Let's find which strain along [100] under uniaxial stress brings the volume per atom of FeCo4 (C2/m) to 10.720 Å³, within 0.008 Å³. The calculations use PBEsol in VASP. Runs exist for 0, +1, +2 and +3 %. Those are the only settings we can pick from.

Our first setting is 0 %, and it gives 10.559 Å³. The value so far is too low. We know that stretching a crystal usually gives it more volume, so the next setting should lie on the side that corrects this. That points to +2 %, which gives 10.665 Å³.

A straight line through the last two results hits the target at roughly +3.0 %. The nearest setting to that is +3 %, which gives 10.717 Å³. So the result falls within the tolerance, and the search is finished after three runs.

The table below gathers the runs we just walked through, listed in the order they were done.

\begin{tabular}{lr}
\hline
strain (\%) & volume per atom (Å³) \\
\hline
0 & 10.559 \\
2 & 10.665 \\
3 & 10.717 \\
\hline
\end{tabular}